The aim is to find, among 14 crystals that contain silver, one with a bulk modulus of 137 GPa to within 6 GPa. I compute the bulk modulus for one candidate at a time using PBEsol in the unnamed plane-wave code. The volume per atom of each candidate is known from earlier calculations and is listed in the table below.

```
candidate         structure  volume per atom (Å³)
CuAgI2                 P3m1                 29.55
Ti3Co4Ag               R-3m                 12.61
AlCuAg         half-Heusler                 16.52
AgMo                   R-3m                 15.82
CuAg                WC type                 14.22
Zn2AlAgSe3S              Cm                 22.33
Ag3Pt              P6_3/mmc                 16.15
In4CuAg                Cmme                 20.43
GaAgPtRu              F-43m                 14.67
Cs2InAgBr3Cl3          Cmmm                 30.92
TaNbAg2O6               R-3                 11.94
Al2CuAgS4             I-42m                 19.29
LiAgB2Se4               I-4                 18.01
LiTa2AgTe6             C2/m                 24.68
```

Earlier results for crystals that contain silver show that those with a larger volume per atom mostly have a lower bulk modulus. I use this trend to guide the choice of the next candidate.

I begin with Al2CuAgS4 and find a bulk modulus of 84 GPa. With the result below the target, I move to CuAg, whose volume per atom of 14.22 Å³ is smaller. The calculation gives 136 GPa. I therefore take this crystal as the one I was looking for, since its result meets the target within the tolerance. In total I made two runs.